# AlGa5N6 (Cm): reaching a target density by varying the biaxial strain in the (001) plane

We want to find the biaxial strain in the (001) plane at which the density of AlGa5N6 (Cm) reaches 5.475 g/cm³, within 0.020 g/cm³. To answer this, we run PET-OMAD-S calculations in UPET. For this question, results are available only for -2.4, -1.2, 0, +1.2 and +2.4 %.

A first run at 0 % gives a value of 5.666 g/cm³.

The result is too high. Physics helps with the next choice here: stretching a crystal usually lowers its density. Following this, we move to +2.4 %, which gives 5.465 g/cm³.

This is within the tolerance, so the search ends here.